To locate the strain along [010] under uniaxial stress giving a mean nearest-neighbour distance of 2.3604 Å (within 0.0003 Å) for Si5Ge (C2/m), a series of PBEsol calculations was run in GPAW. The grid of settings comprised -2, -1, 0, +1 and +2 % only.

A first calculation was made at 0 % and gave 2.3579 Å.

The run so far had given a value that was too low. The next setting, +2 %, was taken on the side indicated because stretching a crystal usually moves its atoms apart. It yielded 2.3604 Å.

This lay close enough to the target of 2.3604 Å, and the search stopped after two runs.